Calculations with PBE in Quantum ESPRESSO determine which biaxial strain in the (001) plane brings the density of MnAlInNi (P4/mmm) to 7.15 g/cm³, within 0.01 g/cm³. For this search, runs are limited to 0, +1, +2 and +3 %.

The first run, at 0 %, gives 7.26 g/cm³. So far the result is too high. It is known that stretching a crystal usually lowers its density. The next setting is therefore +2 %, and it yields 7.15 g/cm³. That lies within the tolerance, so no further run is needed. Total: two runs.